Here is our question. At which biaxial strain in the (001) plane does the density of Ni7IrSi8 (Cm) reach 6.93 g/cm³, within 0.01 g/cm³? We answer it with PBEsol calculations in VASP. Only the following settings can be chosen for a run: 0, +1, +2 and +3 %.

Let us start with +3 %. The result is 6.87 g/cm³. The current value is too low. Here the physics helps, since stretching a crystal usually lowers its density. The next setting is therefore +1 %. It gives 6.99 g/cm³. From the last two runs, a linear estimate gives about +2.0 %. The nearest available setting is +2 %. It yields 6.93 g/cm³. We have hit the target within the tolerance. The search is over.

Here are all the runs from this text, one per row, in the order they were made.

```
strain (%)	density (g/cm³)
3	6.87
1	6.99
2	6.93
```